We search for the biaxial strain in the (0001) plane that brings the strain normal to the plane of NiS (NiAs type) to -1.214 %, with a tolerance of 0.200 %. Each run uses r2SCAN in VASP. Only the settings -2.4, -1.2, +1.2 and +2.4 % are available for runs.

At -1.2 %, the first calculation yields 1.203 %.

The value so far is too high. Since a crystal that is stretched in a plane usually gets thinner across it, the next run uses +2.4 %. It gives -2.053 %.

The last two runs define a line that meets the target near +1.5 %. Running at +1.2 %, the nearest setting, gives -1.086 %.

The deviation from the target of -1.214 % is within the tolerance, so no further runs are needed.